**Matching the density of ZnCdSe2 (R3m) to a target value through the biaxial strain in the (0001) plane**

The biaxial strain in the (0001) plane at which the density of ZnCdSe2 (R3m) reaches 5.262 g/cm³, within 0.010 g/cm³, is sought by calculations with PBEsol in GPAW. No settings other than 0, +1.5, +3 and +4.5 % were considered in the runs.

The search is started at 0 %, which gives 5.555 g/cm³. It is known that stretching a crystal usually lowers its density. As the current value is too high, +1.5 % is run next and gives 5.454 g/cm³.

The target is estimated at about +4.4 % by a straight line through the last two points. A run at +4.5 %, the nearest available setting, gives 5.261 g/cm³. With this, the tolerance is satisfied. In total, three runs were made.